The search looked for a longitudinal speed of sound of 7.24 km/s, within 0.20 km/s, among 13 crystals of space group Pm-3m. Each candidate was calculated in turn in VASP at the PBE level. Earlier calculations had given the volume per atom for each candidate, listed in the table below.

```
candidate  volume per atom (Å³)
BaSr3F8                  17.650
Cd4SeS3                  21.543
La3AlC                   28.162
Ba3CdO4                  20.395
Sc3AlN4                  10.913
Ca3ZnO4                  13.252
Ca3PbF8                  14.982
TlCo3N                   11.734
As                       20.555
Na4ICl3                  26.345
Sc3InN4                  11.944
TcN                      10.920
Sc3GaN4                  11.219
```

The choice of candidates followed earlier results for crystals of space group Pm-3m, in which a larger volume per atom mostly came with a lower longitudinal speed of sound.

1. The calculation for Ba3CdO4, the starting candidate, gave 4.45 km/s.
2. The value lay below the target, so Sc3InN4, with a smaller volume per atom (11.944 Å³), followed. It gave 8.25 km/s.
3. From the last two results, a straight line gave a volume per atom of about 14.190 Å³ for the target. Ca3PbF8, at 14.982 Å³, was the nearest remaining crystal and gave 5.15 km/s.
4. Taking a linear estimate through the two latest results, the target corresponded to a volume per atom of about 12.934 Å³. Ca3ZnO4 came nearest with 13.252 Å³ and gave 7.34 km/s.

With this result the crystal sought was found, and no further candidates were calculated.